Task: set the shear strain between [110] and [001] so that the mean nearest-neighbour distance of Sc3PbB (Pm-3m) is 2.529 Å, within 0.001 Å. Method: r2SCAN. Program: VASP. The available settings are 0, +1.5, +3 and +4.5 %. No other setting can be run.

Run 1 is at 0 %. It gives 2.532 Å. Run 1 was at an end of the available range. The value was too high. The search continues on the one remaining side. Setting +3 % gives 2.525 Å. Drawing a straight line through the last two results points to about +1.3 %. The next run is at +1.5 %, the nearest possible. It gives 2.529 Å. The target 2.529 Å is met within the tolerance. The search ends here.